The task is to identify which of 15 crystals that contain gallium has a shear modulus of 44.2 GPa, within 2.0 GPa. The shear modulus is calculated for one candidate at a time with CHGNet 0.3.0 in the chgnet package.

Values of the mean nearest-neighbour distance from earlier calculations are available for all candidates and are tabulated below.

```
candidate        structure  mean nearest-neighbour distance (Å)
GaInCu2W4O16            C2                                 1.92
GaNi3           Cu3Au type                                 2.53
CsGaTc2O6           P4/mmm                                 2.00
GaInN2              Pmn2_1                                 2.01
GaAs             NiAs type                                 2.74
GaInN2                P3m1                                 2.01
VGaO4                 Cmmm                                 1.90
Ga2SbAs              P-4m2                                 2.56
GaSb           zinc blende                                 2.69
GaSb              wurtzite                                 2.69
Ga2O3                 R-3c                                 1.95
Ga2O3                  R-3                                 1.94
GaAlAs2              P-4m2                                 2.48
GaCuW2O8                P2                                 1.92
Ga2Au         antifluorite                                 2.69
```

Previous results for crystals that contain gallium suggest that a larger mean nearest-neighbour distance is mostly accompanied by a lower shear modulus. The next candidate is chosen on this basis.

A first calculation, for GaAlAs2, gives 10.4 GPa.

To raise the result, the next crystal has a smaller mean nearest-neighbour distance: Ga2O3 (R-3), at 1.94 Å. Its calculation gives 62.0 GPa.

The result lies above the target, so GaInN2 (Pmn2_1) is taken next because of its larger mean nearest-neighbour distance of 2.01 Å. It gives 43.1 GPa.

The crystal sought has thus been found after three runs.